Screening crystals of two elements by mean nearest-neighbour distance

The search covers 8 crystals of two elements and seeks a mean nearest-neighbour distance of 2.514 Å, within 0.010 Å, using r2SCAN in the unnamed code for one candidate after another. For every candidate, the mean atomic mass is already known and appears in the table.

```
candidate  structure  mean atomic mass (u)
NbMo5         P4/mmm                  95.4
In3Sn           Cmmm                 115.8
Al2S3           R-3c                  30.0
TaW7           P-4m2                 183.5
MoSi2         P6_222                  50.7
SiGe            P2_1                  50.4
NbP           I4_1md                  61.9
ZnNi          P4/mmm                  62.0
```

Among crystals of two elements, a higher mean atomic mass mostly goes with a larger mean nearest-neighbour distance, according to earlier results. The search uses this to choose candidates.

1. The first candidate is SiGe. Its mean nearest-neighbour distance is 2.413 Å.
2. The value is too low, so ZnNi, with a higher mean atomic mass of 62.0 u, comes next and gives 2.484 Å.
3. Since the value lies below the target, the search picks NbMo5, whose mean atomic mass of 95.4 u is higher. It gives 2.738 Å.

After three runs, the search stops with no crystal found. The results and the guiding rule give the wanted crystal a mean atomic mass between 62.0 u and 95.4 u, yet none of the untried candidates lies there. ZnNi comes closest, with 2.484 Å.